## Tuning the birefringence of YAuO2 (P6_3/mmc) through the biaxial strain in the (0001) plane

Using LDA in Quantum ESPRESSO 7.5, we search for the biaxial strain in the (0001) plane at which the birefringence of YAuO2 (P6_3/mmc) equals -0.091 to within 0.003. The starting point for these calculations was a set of structures already relaxed with PBE. Here the choice is limited: a run can be performed at -1.5, 0, +1.5 and +3 %, and at no other setting.

Our first run is made at −1.5 % and returns -0.100.
A value that is too low at an end of the range tells us which way to go, since settings exist on one side only. The next step is 0 %, and this run gives -0.086.
The target of -0.091 falls between the results for −1.5 % and 0 %, two adjacent settings, and neither is close enough to count. We therefore report the closer one, 0 %, with -0.086, and note that a linear estimate puts the target at about −0.5 %.